We are given 14 films that contain aluminium and wish to find one whose ionisation energy lies within 0.040 eV of 5.552 eV. The ionisation energy is computed for a single candidate at a time, with PBEsol in VASP 6.6.1. From earlier calculations, the mean nearest-neighbour distance of each candidate is already known, as listed below.

```
candidate           crystal structure                    film  mean nearest-neighbour distance (Å)
AlGa3O6(0001)                       –  9 Å, Al at the surface                               1.8771
AlGa2P2N(11-20)                  P3m1                   3.6 Å                               2.0694
AlB3As2P2(010)                     Cm                   6.8 Å                               2.0250
GaAlAs2(110)                   Pmn2_1                  10.8 Å                               2.4795
InAlN2(100)                    Pmn2_1                   8.2 Å                               1.9147
ScAlN2(101)                  I4_1/amd                   7.7 Å                               1.9713
AlBiO3(11-20)                     R3c                  10.7 Å                               1.9442
Al2In3As4N(010)                   R3m                   4.0 Å                               2.3425
Al3SbAsP(010)                      Cm                   8.2 Å                               2.4151
Al2Ga2InAs5(11-20)                R3m                   8.1 Å                               2.4569
Al5SbAs3P(010)                     Cm                   8.1 Å                               2.4251
Al4As3P(10-10)                      –  14 Å, P at the surface                               2.3973
Al2GaP3(010)                     Imm2                   5.8 Å                               2.3427
Al6SbAs5(10-10)                  P31m                  12.2 Å                               2.4543
```

Previous results for films that contain aluminium suggest that a larger mean nearest-neighbour distance generally accompanies a lower ionisation energy. The choice of candidate is guided by this.

The first candidate is Al6SbAs5(10-10), whose ionisation energy comes out at 5.270 eV.

To bring the value up, we move to Al2GaP3(010), whose mean nearest-neighbour distance of 2.3427 Å is smaller. Its result is 5.529 eV.

This is the crystal that meets the target of 5.552 eV, and we stop after two runs.